# Adjusting the pressure to reach a target density in MoSi2 (P6_222)

The task was to determine the pressure that brings the density of MoSi2 (P6_222) to 6.58 g/cm³ within 0.02 g/cm³. I used PBEsol in the unnamed code for this. Only the settings -2, -1, 0, 0.3, 0.7, 1.5, 3, 5, 7.5 and 10 GPa can be run, and no values in between.

I began at 0 GPa, which gave 6.37 g/cm³. It is known that pressure raises the density. As the value was too low, the next run used 0.3 GPa, and the result was 6.38 g/cm³.

A linear estimate from the last two runs places the target at about 6.30 GPa. I ran the nearest available setting, 7.5 GPa, and obtained 6.57 g/cm³. With this result the target is met within the tolerance, after three runs.